# Exercise: screening crystals of four elements by effective hole mass

Among 10 crystals of four elements, one with an effective hole mass of 0.4 mₑ, within 0.1 mₑ, is to be found. Candidates are calculated one by one with AM05 in VASP. A relaxation with PBE preceded these calculations and provided the crystal structures.

Earlier calculations give the band gap of each candidate, listed in the table below.

```
candidate    structure  band gap (eV)
Si2GeSnO8         P2/m           2.15
Al2Ga2InAs5         Cm           0.53
SiGe2SnO8         Immm           1.65
Li2GeSeS2           Cc           1.93
YSc6InN8          C2/m           0.35
GaAgSeS             C2           0.48
ZrGe3Sn2O9       P-3m1           2.02
BaCaTi2O6         Imm2           2.42
MgZn3Cd2O6          C2           0.56
LuYAl2O6        P4/mmm           2.90
```

For crystals of four elements, earlier results suggest that the effective hole mass tends to be larger when the band gap is larger. We let this guide the search. The first candidate is LuYAl2O6, and its effective hole mass comes out as 0.7 mₑ. We are above the target, so we move to BaCaTi2O6, with a smaller band gap of 2.42 eV. Its result is 1.4 mₑ. Contrary to the rule of thumb, BaCaTi2O6 takes us further from the target. Other factors besides the band gap must play a role, and we carry on. We are above the target, so we move to MgZn3Cd2O6, with a smaller band gap of 0.56 eV. Its result is 0.4 mₑ. This crystal meets the requirement, and we stop here after three runs.